## Adjustment of the band gap of GaN (wurtzite) by variation of the share of Ga replaced by Al

For GaN (wurtzite), the share of Ga replaced by Al is to be found at which the band gap comes to 4.2 eV, with a tolerance of 0.1 eV. The runs are done with LDA in GPAW. Prior to these calculations, the structures were relaxed with PBEsol. No settings other than 0, 12.5, 50, 75 and 100 % are accessible for the runs.

A first run at 12.5 % gives 2.3 eV. This lies below the target. To see which way to go, a second run is made at 75 %, which gives 3.6 eV. The last step went the right way but not far enough, so 100 % is tried next. It gives 4.2 eV. The result lies close enough to the target, and no further runs are needed. In total, three runs were made.